Finding a crystal with a set transverse speed of sound among crystals that contain barium

Among 10 crystals that contain barium, I am looking for one with a transverse speed of sound of 2.24 km/s, within 0.07 km/s. I calculate the transverse speed of sound one candidate at a time with HSE06 in the unnamed code. Earlier calculations already provide the mean nearest-neighbour distance of each candidate. I list these values here.

```
candidate   structure  mean nearest-neighbour distance (Å)
BaMgGa3         I-4m2                               2.8504
Ba2AlRuO6       Fm-3m                               2.1292
Ba2TiTaO6       Fm-3m                               2.1833
BaSr3Sb2O        I4mm                               2.9142
BaCaLi2Bi2      P-3m1                               3.0601
BaSr3CaO5          Cm                               2.4757
BaCa3Sb2O        I4mm                               2.7753
Ba4CaO5          I4/m                               2.5657
BaCaAlRuO6      F-43m                               2.0848
BaSrO2          P-6m2                               2.6313
```

Earlier results for crystals that contain barium indicate that the transverse speed of sound tends to be lower when the mean nearest-neighbour distance is larger, so I chose candidates with this in mind.

First I calculated BaCaAlRuO6, and the transverse speed of sound is 4.35 km/s. The value is above the target. I therefore chose BaSr3Sb2O, with its larger mean nearest-neighbour distance of 2.9142 Å, and got 2.32 km/s. Above target, so the next candidate is BaCaLi2Bi2, with a larger mean nearest-neighbour distance of 3.0601 Å. It gives 2.11 km/s. The search ends here without a match. Going by my results and the rule that guided the search, the wanted crystal should have a mean nearest-neighbour distance from 2.9142 Å to 3.0601 Å. None of the untried candidates lies in that interval. The nearest I came was 2.32 km/s, for BaSr3Sb2O.